Using PET-OMat-S in UPET, we went through 12 crystals that contain arsenic one candidate at a time, looking for one with an elastic constant C13 of 66.3 GPa, within 2.0 GPa. We start from the volume per atom values of the candidates, which earlier calculations have already provided.

```
candidate    structure  volume per atom (Å³)
Al3GaSb3As         R3m                 28.44
Mg4SiSn3As8       P3m1                 27.68
Na4HgAs2          R-3m                 28.98
Al4BSb2As3         R3m                 24.25
In2SbAs           P3m1                 33.13
NaFeNiAs2        I-4m2                 17.50
KEuAu2As2        P-3m1                 26.22
Ce2AlCo2As        P4mm                 19.66
Na2Al2SiAs        P4mm                 21.90
AlIn6As2N5         R3m                 18.38
V2Al3As3           R32                 15.89
Ga5Sb3AsP          R3m                 26.90
```

Earlier results for crystals that contain arsenic show that those with a larger volume per atom mostly have a lower elastic constant C13, and we use this to guide the choice among them.

Calculating Ce2AlCo2As first, we find an elastic constant C13 of 35.5 GPa. Since the value is too low, the next candidate should have a smaller volume per atom. We chose V2Al3As3, with 15.89 Å³, and found 65.7 GPa. This is within the tolerance of the target value, so this crystal is the one we were looking for, found after two runs.